For Ti2AlC (P6_3/mmc), the biaxial strain in the (0001) plane is varied until the density is within 0.010 g/cm³ of 3.903 g/cm³. All runs use PBE in VASP. No runs are provided outside the set -1.5, 0, +1.5 and +3 %.

The first run, at 0 %, gives 3.996 g/cm³. The current value is too high. Since stretching a crystal usually lowers its density, the next setting is +3 %, which gives 3.816 g/cm³. A straight line through the last two runs reaches the target at about +1.5 %. The nearest available setting is +1.5 %, which gives 3.904 g/cm³. This value meets the target within the tolerance, and the search is finished after three runs.